**Picking a candidate from crystals of space group R-3m that contain fluorine by density**

Which of these 8 crystals of space group R-3m that contain fluorine has a density of 2.2 g/cm³, to within 0.1 g/cm³? We find out by calculating candidates one after another with r2SCAN in the unnamed plane-wave code.

We already have the mean atomic mass for all candidates, as shown in the table.

| candidate | mean atomic mass (u) |
|---|---|
| Rb2ClF | 56.3 |
| NaHF2 | 15.5 |
| KNaF2 | 25.0 |
| Na2IF | 48.0 |
| CaHF2 | 19.8 |
| CaCdF4 | 38.1 |
| KAgF2 | 46.2 |
| RbKF2 | 40.6 |

Earlier results for crystals of space group R-3m that contain fluorine show that a higher mean atomic mass mostly goes with a higher density. We use that to guide the choice. First up is CaCdF4, with a density of 4.8 g/cm³. Above target, so on to NaHF2, where the mean atomic mass is lower (15.5 u). It gives 2.2 g/cm³. The search ends here after two runs: NaHF2 gives 2.2 g/cm³, within tolerance of the target of 2.2 g/cm³.